The question is at which share of In replaced by Ga the density of AlIn3O6 (R3) equals 6.2 g/cm³, to within 0.1 g/cm³. It is answered by PBEsol calculations carried out in the unnamed code. Runs are available only at the following settings: 0, 33.3, 66.7 and 100 %.

First run: setting 0 %, result 6.7 g/cm³. The first run used a setting at one end of the available range and gave a value above the target. Only settings on one side remain. The next run uses 33.3 % and gives 6.6 g/cm³.

Direction correct, step insufficient. Next run at 66.7 %: 6.2 g/cm³. The result agrees with the target of 6.2 g/cm³ within the tolerance. The search is complete after three runs.

Each run described above appears below, ordered by time of execution.

```
share replaced (%)	density (g/cm³)
0	6.7
33.3	6.6
66.7	6.2
```